# Matching a target surface energy within films that contain indium

This brief looks among 13 films that contain indium for one with a surface energy of 0.500 J/m², with a tolerance of 0.030 J/m². Runs use PBEsol in VASP, one candidate at a time. Earlier calculations supply the following mean nearest-neighbour distances for the candidates.

```
candidate	crystal structure	film	mean nearest-neighbour distance (Å)
GaIn2P3(11-20)	P3m1	4.1 Å	2.389
InAgBi(100)	Imm2	8.0 Å	2.866
Al2InAs2P(010)	Cm	4.1 Å	2.380
TaInSe2(11-20)	P-6m2	5.1 Å	2.644
Al4InAs2P3(100)	Imm2	4.0 Å	2.342
GaIn3N4(010)	Cm	3.4 Å	1.945
In4Au(110)	Ccce	8.5 Å	2.810
NaInSe2(11-20)	R-3m	4.0 Å	2.670
GaIn2As3(100)	I-4m2	4.2 Å	2.507
LiInO2(11-20)	R-3m	7.9 Å	2.032
Al2InSb3(100)	I-4m2	11.1 Å	2.690
Al4InSb5(11-20)	R3m	6.6 Å	2.682
AlIn2Sb2As(010)	Imm2	19.9 Å	2.622
```

For films that contain indium, earlier results show mean nearest-neighbour distance and surface energy mostly moving in opposite directions: a larger mean nearest-neighbour distance usually means a lower surface energy. I pick candidates accordingly.

1. I start with Al4InAs2P3(100), which gives 0.694 J/m².
2. Too high. I pick GaIn2As3(100), with a larger mean nearest-neighbour distance of 2.507 Å, and get 0.482 J/m².

It matches the target of 0.500 J/m², and I stop after two runs.